Finding a crystal with a chosen effective electron mass among crystals of three elements

We want a crystal with an effective electron mass of 2.547 mₑ, give or take 0.090 mₑ, from a set of 10 crystals of three elements. Each candidate gets its own PBE calculation in CP2K.

Earlier calculations give the minimum direct gap for each candidate:

| candidate | structure | minimum direct gap (eV) |
|---|---|---|
| Hf2GeN4 | Pm | 1.27 |
| CaTiO3 | R-3 | 3.67 |
| Sr2I2O | Cmmm | 2.65 |
| SrPb2F6 | I4/mmm | 4.53 |
| ZrTiO4 | R-3m | 1.81 |
| ScAl3O6 | R3 | 5.15 |
| BaTiO3 | P4mm | 2.35 |
| Zn5HgS6 | P3m1 | 0.85 |
| Hf3N2O3 | Cmcm | 3.56 |
| ZrGe3O8 | Pm | 3.16 |

We can use a trend seen before in crystals of three elements: a larger minimum direct gap mostly comes with a larger effective electron mass. It points to the next candidate.

1. The search opens with Zn5HgS6, whose effective electron mass is 0.140 mₑ.
2. That is too low, so next is a crystal with a larger minimum direct gap. This is SrPb2F6, at 4.53 eV, and it gives 1.586 mₑ.
3. Since the result is too low, we turn to ScAl3O6, which has a larger minimum direct gap (5.15 eV). It gives 2.584 mₑ.

Found it after three runs. The search ends.